We determine at what biaxial strain in the (001) plane the mean nearest-neighbour distance of Cd6Te3SeS2 (Cm) comes to 2.6589 Å within a tolerance of 0.0010 Å. The calculations are carried out with PET-MAD-S 1.6 in UPET. The setup permits computations at -2, -1, 0, +1 and +2 %, and no further settings are included in the series.

At 0 %, the starting point of the search, the result is 2.6450 Å. As the current result is too low and stretching a crystal usually moves its atoms apart, the search continues on the side this indicates, with +2 %. That run gives 2.6585 Å. This lies within the tolerance around the target of 2.6589 Å, so the search ends here after two runs.